# Which biaxial strain in the (001) plane gives the wanted c-axis Drude plasma energy for In (I4/mmm)

I look for the biaxial strain in the (001) plane that gives In (I4/mmm) a c-axis Drude plasma energy of 10.29 eV, within 0.01 eV. Method: LDA, run in Elk. The structures were relaxed beforehand with PBEsol. My choice is limited to 0, +0.5, +1 and +1.5 %.

First run, at 0 %: 10.31 eV. Since the first run sat at an extreme setting and gave too high a value, only one direction is left to search. The next run used +0.5 %. It gave 10.29 eV. Done. +0.5 % gives 10.29 eV, close enough to 10.29 eV.